Tuning the lattice parameter c of Ba2TiNbO6 (P4/mmm) by pressure

Calculations with MACE-MPA-0 in MACE determine the pressure at which the lattice parameter c of Ba2TiNbO6 (P4/mmm) comes to 8.112 Å, within 0.008 Å. Runs are available only at 0, 2.5, 5, 7.5 and 10 GPa.

A first calculation at 0 GPa yields 8.200 Å. It is known that pressure usually shortens the lattice parameters. The value so far being too high, 5 GPa was chosen next and gave 8.114 Å. This is within the tolerance. The search ends after two runs.